Here the biaxial strain in the (0001) plane serves as the setting to be tuned. The goal is a mean nearest-neighbour distance of 2.605 Å for Cd3Se2S (R3), within 0.002 Å, as calculated with r2SCAN in VASP. The available runs cover the settings 0, +1, +2 and +3 %. No other setting can be run.

A first calculation is made at 0 %. It yields 2.593 Å. The last result was too low. The correction follows from the fact that stretching a crystal usually moves its atoms apart. The next run was made at +1 %. This gave 2.602 Å. The target has not yet been reached in this direction. Continuing to +2 % gives 2.611 Å. Between the neighbouring settings +1 % and +2 %, the result passes the target of 2.605 Å. Neither of the two results is close enough to count. The closest is the one for +1 %, at 2.602 Å. The target would be reached at about +1.3 % if the result varied linearly between them.